Question: at which biaxial strain in the (001) plane does the minimum direct gap of MgZnBi4O12 (Pm) reach 0.290 eV, within 0.005 eV? Calculations with r2SCAN+D3(BJ) in the unnamed plane-wave code are used to answer it. Before these calculations, all structures were relaxed using PBEsol. Only the following settings can be checked: -1.6, -0.8, 0, +0.8 and +1.6 %.

Run 1 was made at 0 % and gave 0.349 eV.

Too high. With only one point the direction is unclear, so -0.8 % was tried next, giving 0.318 eV.

The next setting comes from a straight line through the last two runs, which hits the target at roughly -1.52 %. Nearest available is -1.6 %, with 0.288 eV.

With 0.288 eV at -1.6 %, the target is reached in three runs.